Using SevenNet with SevenNet-l3i5, we look for the biaxial strain in the (0001) plane at which the volume per atom of Co5Ru (P-3m1) comes to 11.193 Å³, to within 0.030 Å³. Sampling is restricted to -3.6, -2.4, -1.2 and 0 %, with nothing in between.

First run: 0 %, giving 11.644 Å³. So far the result is too high. Because stretching a crystal usually gives it more volume, the search turns to -1.2 %. The run there gives 11.427 Å³. By a linear estimate, the target lies at about -2.5 %. Running at the nearest setting, -2.4 %, yields 11.196 Å³. This falls within the tolerance, so the search for 11.193 Å³ ends with three runs.